The question here: at what strain along [111] under uniaxial stress does the density of AlN (rock salt) reach 3.91 g/cm³, within 0.01 g/cm³? We answer it with MEAM calculations in LAMMPS. Only the settings -1, 0, +1 and +2 % can actually be computed here.

At +1 %, the first result is 3.95 g/cm³.

The current value is too high. From physics, stretching a crystal usually lowers its density, so the search moves on to +2 %. The result is 3.91 g/cm³. This lands close enough to 3.91 g/cm³, and we stop.